Which pressure brings the density of Sb (Pm-3m) to 6.952 g/cm³, within 0.020 g/cm³? Calculations with PBE, done in ABINIT, settle this. The available settings are 0, 1, 2 and 3 GPa. No other setting can be run.

The search starts at 1 GPa. The result is 6.831 g/cm³. The value so far is too low. Since pressure raises the density, the next setting is 2 GPa. It gives 6.946 g/cm³. This is close enough. The search stops.